# Searching crystals that contain vanadium for a chosen density of states near the Fermi level

The question is which of 8 crystals that contain vanadium has a density of states near the Fermi level of 0.56 states/eV per atom, within 0.02 states/eV per atom. We calculate the density of states near the Fermi level one candidate at a time, with vdW-DF-cx in VASP 6.6.1. Earlier calculations give the mean nearest-neighbour distance of each candidate, as listed below.

```
candidate   structure  mean nearest-neighbour distance (Å)
HfNbV2N4        P-6m2                                 2.11
V2Pd           P4/nmm                                 2.56
VN              P-62m                                 1.92
Ta3VC4           Pmmm                                 2.17
VPt2             Immm                                 2.68
VCo2Si        Heusler                                 2.43
VB2            P6/mmm                                 1.92
V2CoNi2Si4       P3m1                                 2.33
```

Earlier results for crystals that contain vanadium show that those with a larger mean nearest-neighbour distance mostly have a higher density of states near the Fermi level, and this guides the choice.

The first candidate is HfNbV2N4, and its density of states near the Fermi level comes out as 0.26 states/eV per atom. The result falls short of the target. Next comes V2CoNi2Si4, with a larger mean nearest-neighbour distance of 2.33 Å, and it gives 0.60 states/eV per atom. We are above the target, so we move to a smaller mean nearest-neighbour distance and take Ta3VC4 (2.17 Å). The result is 0.40 states/eV per atom. Here the search comes to an end, and without a result. What the computations and the guiding rule tell us is that the mean nearest-neighbour distance of the wanted crystal lies between 2.17 Å and 2.33 Å. None of the candidates still untried sits in that range. For reference, the closest we got was 0.60 states/eV per atom, for V2CoNi2Si4, across three runs in total.